This search goes through 11 crystals that contain bismuth, calculating one minimum direct gap at a time with r2SCAN in GPAW, until one comes within 0.1 eV of 2.8 eV. Earlier calculations give the volume per atom for every candidate, as shown in the following table.

| candidate | structure | volume per atom (Å³) |
|---|---|---|
| CuBiF4 | R-3m | 14.10 |
| NaTi2BiO6 | P4/mmm | 11.63 |
| Al4Bi2SbAs | P-42m | 28.94 |
| NaTi2BiO6 | C2/m | 15.32 |
| BaBiO3 | C2/m | 16.62 |
| NaBiPI | R3m | 29.68 |
| Bi2O3 | P-4b2 | 18.57 |
| Na3Bi | Fm-3m | 27.53 |
| Al2BiAs | R3m | 27.29 |
| WBi2O6 | Cmce | 13.50 |
| LiBiF6 | R-3 | 13.31 |

The choice of candidate is guided by earlier results for crystals that contain bismuth, in which a larger volume per atom mostly came with a smaller minimum direct gap.

The first candidate is Al4Bi2SbAs, with a minimum direct gap of 0.8 eV. Too low. The next choice is BaBiO3, with a smaller volume per atom of 16.62 Å³, and it yields 1.3 eV. Since the result is below the target, we look for a smaller volume per atom. NaTi2BiO6 (P4/mmm), at 11.63 Å³, gives 2.8 eV. The search ends here, as this crystal matches what we were looking for.